The aim is to identify, among 9 crystals of space group R-3, a crystal with a bulk modulus of 38 GPa within 6 GPa, calculating the bulk modulus of one candidate after another with MACE-MPA-0+D3(BJ) in MACE 0.3.16. Earlier calculations give the mean nearest-neighbour distance of each candidate, as listed in the table below.

| candidate | mean nearest-neighbour distance (Å) |
|---|---|
| ScSiSe3 | 2.3655 |
| La2TiPbO6 | 2.1090 |
| Al3GaO6 | 1.8698 |
| La2SnPbO6 | 2.1938 |
| NaNbO3 | 2.0005 |
| InGeTe3 | 2.6468 |
| GaInO3 | 1.9944 |
| Li2NbVO6 | 1.9193 |
| ScAl3O6 | 1.8768 |

Among crystals of space group R-3, a larger mean nearest-neighbour distance has generally gone together with a lower bulk modulus in earlier results, which helps to decide which candidate to try.

The search opens with Li2NbVO6, for which the result is 146 GPa. That is too high, so a crystal with a larger mean nearest-neighbour distance is chosen next: ScSiSe3, whose mean nearest-neighbour distance is 2.3655 Å. It gives 35 GPa. This meets the target of 38 GPa within the tolerance, so this crystal is the match, after two runs.